For AlN (P6_3/mmc), the thickness of a film with (10-10) faces is sought at which the electron affinity amounts to 3.248 eV, with a tolerance of 0.020 eV. Calculations with PBE in VASP serve to find it. The settings open to calculation are restricted to 5.7, 8.6, 11.5 and 14.3 Å.

The starting point is 11.5 Å, for which 2.909 eV is found.

The value obtained is too low. To establish which way to go, a further run is carried out at 14.3 Å, which yields 2.857 eV.

The last step went in the wrong direction, so the next run is made at 5.7 Å, on the other side. It gives 3.252 eV.

Since this falls within the tolerance, the search is complete, three runs having been made.

The runs described above are listed in the table below in the order in which they were carried out.

| thickness (Å) | electron affinity (eV) |
|---|---|
| 11.5 | 2.909 |
| 14.3 | 2.857 |
| 5.7 | 3.252 |